A density of 9.28 g/cm³, within 0.01 g/cm³, is targeted for Ti2Ta2NbC5 (R3m) by varying the biaxial strain in the (10-10) plane. All runs were made in VASP with PBE. Apart from -0.5, 0, +0.5 and +1 %, no settings are accessible to the runs.

Starting at 0 %, the result is 9.35 g/cm³. The value so far is too high. Since stretching a crystal usually lowers its density, the next run uses +1 %, which gives 9.21 g/cm³. A straight line through the last two runs reaches the target at about +0.50 %. The nearest available setting is +0.5 %, which gives 9.28 g/cm³. This falls within the tolerance, so the search is complete after three runs.